**Finding the share of Mg replaced by Cd at which MgTe (R3m) reaches a wanted density**

Using the unnamed code with PBEsol, we search for the share of Mg replaced by Cd at which the density of MgTe (R3m) equals 5.8 g/cm³, allowing 0.1 g/cm³. Runs can be performed at 0, 16.7, 66.7, 83.3 and 100 %, but not at any intermediate setting.

Our first run is at 66.7 % and gives 5.2 g/cm³. Too low so far. To see which way to move, we add a run at 83.3 %, giving 5.5 g/cm³. A straight line through the last two runs reaches the target at about 100 %. The nearest available setting, 100 %, gives 5.8 g/cm³. This matches the target of 5.8 g/cm³ within the tolerance, so the search ends.

Below is a summary of every run so far, listed in the order they were done.

| share replaced (%) | density (g/cm³) |
|---|---|
| 66.7 | 5.2 |
| 83.3 | 5.5 |
| 100 | 5.8 |